Finding a crystal with a wanted formation energy among crystals that contain aluminium

Which of 14 crystals that contain aluminium has a formation energy of −2.601 eV/atom, within 0.100 eV/atom? We calculate the formation energy for one candidate at a time with MACE-MPA-0 in MACE.

From earlier calculations, the candidates have these volumes per atom:

| candidate | volume per atom (Å³) |
|---|---|
| Ti2AlAuO6 (Pmm2) | 14.36 |
| AlGa5As5P (P3m1) | 23.21 |
| YAl4GaN6 (C2) | 9.80 |
| YAl2InO6 (R3) | 11.27 |
| Al2TeSe (Fmmm) | 26.55 |
| AlNi2Si (P4/mmm) | 11.47 |
| Y2AlGaO6 (R-3) | 10.88 |
| LiAlO2 (R3m) | 10.45 |
| Al3CoNi4Si2 (Amm2) | 11.49 |
| AlGa2AsP4 (P-4m2) | 21.77 |
| Al4Ag3 (R3m) | 16.83 |
| Al2Ag2Se3S (C2) | 24.49 |
| TiTaAl4Co6 (Pmm2) | 12.38 |
| AlAuO2 (P6_3/mmc) | 11.53 |

Among crystals that contain aluminium, those with a larger volume per atom mostly have a higher formation energy, according to earlier results. The search follows this. Al2Ag2Se3S is tried first. Its formation energy is −0.660 eV/atom. Since the value is too high, the next candidate has a smaller volume per atom. That is Ti2AlAuO6, with 14.36 Å³. Its result is −2.386 eV/atom. The last two results, joined by a straight line, point to a volume per atom of about 13.10 Å³. Nearest among the remaining crystals is TiTaAl4Co6, with 12.38 Å³. Its result is −0.509 eV/atom. With TiTaAl4Co6, the value moved away from the target. So the volume per atom does not settle the result by itself. We keep searching. We need to come down, so we choose LiAlO2, whose volume per atom is smaller, at 10.45 Å³. This gives −2.605 eV/atom. So this crystal is the one. The search took four runs.